Which of these 13 crystals that contain niobium has a formation energy of -2.391 eV/atom, within 0.090 eV/atom? The formation energy is calculated with HSE06 in the unnamed code, one candidate at a time.

Earlier calculations already give the mean nearest-neighbour distance for every candidate, as listed here.

| candidate | mean nearest-neighbour distance (Å) |
|---|---|
| LiNbSe3 (R3c) | 2.455 |
| NbAl5Ni2 (I4/mmm) | 2.482 |
| NaNbO3 (P4mm) | 2.017 |
| Ti2NbMoN2 (Imm2) | 2.036 |
| TiNbAlC (P-3m1) | 2.316 |
| ZrTiNbN3 (Imm2) | 2.158 |
| NbS (NiAs type) | 2.506 |
| LiTaNbAgO6 (R3) | 1.969 |
| Hf3NbN4 (Pmmm) | 2.218 |
| Nb2AlN (P6_3/mmc) | 2.341 |
| NbCr2 (cubic Laves) | 2.569 |
| TaNb6 (I4/mmm) | 2.846 |
| Nb3V3CoRh (R3) | 2.485 |

For crystals that contain niobium, earlier results point to a simple pattern: the mean nearest-neighbour distance and the formation energy tend to rise together. A larger mean nearest-neighbour distance mostly means a higher formation energy, and the choice follows from that.

The first candidate is Nb2AlN, and its formation energy comes out as -0.824 eV/atom. Too high. Moving to a smaller mean nearest-neighbour distance, the next choice is LiTaNbAgO6 (1.969 Å), which yields -2.346 eV/atom. That matches -2.391 eV/atom within the tolerance, so this crystal is the one sought, found after two runs.